**A Young's modulus target and a screen of crystals that contain zirconium**

The question is which of 11 crystals that contain zirconium has a Young's modulus of 351.75 GPa, within 9.00 GPa. The Young's modulus is calculated with PET-OMat-S in UPET, one candidate at a time.

Earlier calculations give the mean nearest-neighbour distance of every candidate, listed below.

\begin{tabular}{lr}
\hline
candidate & mean nearest-neighbour distance (Å) \\
\hline
ZrO2 (rutile) & 2.116 \\
ZrAs (rock salt) & 2.735 \\
Zr3Ta3Sn4 (Amm2) & 2.855 \\
ZrHfCrN3 (I4mm) & 2.143 \\
Zr2VW3Si3 (Amm2) & 2.583 \\
ZrTi2VN4 (P4/mmm) & 2.073 \\
ZrNiSi2 (P4/mmm) & 2.721 \\
Zr3Hf3C2N4 (Pm) & 2.281 \\
ZrPdGe (half-Heusler) & 2.673 \\
ErZrC4 (Pmmm) & 1.904 \\
ZrB (rock salt) & 2.453 \\
\hline
\end{tabular}

Among crystals that contain zirconium, a larger mean nearest-neighbour distance mostly goes with a lower Young's modulus, at least in earlier results. That is a useful guide here. First up is ZrNiSi2, which gives 144.79 GPa. That is too low, so a crystal with a smaller mean nearest-neighbour distance comes next: ZrTi2VN4, whose mean nearest-neighbour distance is 2.073 Å. It gives 352.63 GPa. This crystal matches 351.75 GPa within tolerance, which ends the search.